## Selection among crystals that contain nitrogen by density

Among 11 crystals that contain nitrogen, which one has a density of 4.34 g/cm³, to within 0.20 g/cm³? Candidates are calculated one after the other with PBEsol in VASP 6.6.1. The table below gives the known mean atomic mass of every candidate.

| candidate | structure | mean atomic mass (u) |
|---|---|---|
| Al2GaInAsN3 | Amm2 | 44 |
| Ca2LaTaN4 | I-4m2 | 57 |
| Hf4TaC2N3 | R-3m | 96 |
| Ga3SbN4 | P3m1 | 48 |
| Mg2SiSnN4 | I-4 | 31 |
| Zr3CN2 | P6_3/mmc | 52 |
| HfVN2 | Imm2 | 64 |
| In6Sb5N | Pm | 109 |
| Ti5NbN6 | P-3m1 | 35 |
| Ti3GaN4 | P3m1 | 34 |
| Sc2In2BN5 | Cm | 40 |

Among crystals that contain nitrogen, a higher mean atomic mass has mostly been found together with a higher density in earlier results, and the search is directed accordingly.

For Zr3CN2, the first crystal considered, the calculation gives 7.16 g/cm³.

Being above the target, this result points to a crystal with a lower mean atomic mass. Mg2SiSnN4, whose mean atomic mass is 31 u, gives 4.28 g/cm³.

The value agrees with the target of 4.34 g/cm³ within the tolerance, so this crystal is the one being looked for.